Calculations with PBE (VASP 6.6.1) were used to establish which biaxial strain in the (0001) plane brings the volume per atom of TiNb3Al2C2 (P-3m1) to 14.28 Å³, with a tolerance of 0.04 Å³. Only the settings -2, -1, 0, +1 and +2 % were accessible in the calculations.

The first run, at 0 %, gives 14.46 Å³.

Because stretching a crystal usually gives it more volume, a result that is too high points to -2 % as the next setting. That run gives 14.08 Å³.

A linear estimate from the last two points puts the target near -0.9 %, so the next run is at -1 %, the closest available setting. It yields 14.27 Å³.

This lies within the tolerance, so the search ends here.